The aim here is to find, among 9 crystals of space group P-3m1, one with a maximum zone-centre phonon frequency without LO shift of 530 cm⁻¹ to within 20 cm⁻¹. Each candidate is calculated in turn using GFN1-xTB in tblite 0.8.0. The bulk modulus of every candidate is already known from earlier calculations. The table below collects these values.

\begin{tabular}{lr}
\hline
candidate & bulk modulus (GPa) \\
\hline
LiMo3S6 & 55.60 \\
Ti3CN2 & 245.47 \\
Ag3IBr2 & 55.38 \\
SiGe & 78.13 \\
V3WC4 & 194.99 \\
Ag3Br2Cl & 56.23 \\
Al3AsP2 & 87.55 \\
Cu3IBr2 & 68.20 \\
LiW3S6 & 73.07 \\
\hline
\end{tabular}

For crystals of space group P-3m1, a higher bulk modulus has mostly gone along with a higher maximum zone-centre phonon frequency without LO shift in earlier results. That trend guides which candidate to try. First up is Ag3Br2Cl, which gives 184 cm⁻¹. Since the result is below the target, the next candidate should have a higher bulk modulus. We pick V3WC4 (194.99 GPa), which gives 582 cm⁻¹. Since the result is above the target, the next candidate should have a lower bulk modulus. We pick Al3AsP2 (87.55 GPa), which gives 281 cm⁻¹. No untried candidate has a bulk modulus between 87.55 GPa and 194.99 GPa, which is where the results so far and the search rule place the wanted crystal. The search therefore ends here without a hit, with V3WC4 closest at 582 cm⁻¹.